Our task is to locate the biaxial strain in the (0001) plane that brings the density of Co5Ru (P-3m1) to 9.603 g/cm³, within 0.030 g/cm³, by means of SevenNet-l3i5 calculations in SevenNet 0.13.0. The admissible settings for a run are -3.6, -2.4, -1.2 and 0 %. No other values can be treated.

We begin at −2.4 %, which yields 9.782 g/cm³. As the value found so far is too high and stretching a crystal usually lowers its density, the search continues with −1.2 %. The result at this setting is 9.585 g/cm³. This lies within the tolerance of the target, and the search ends here after two runs.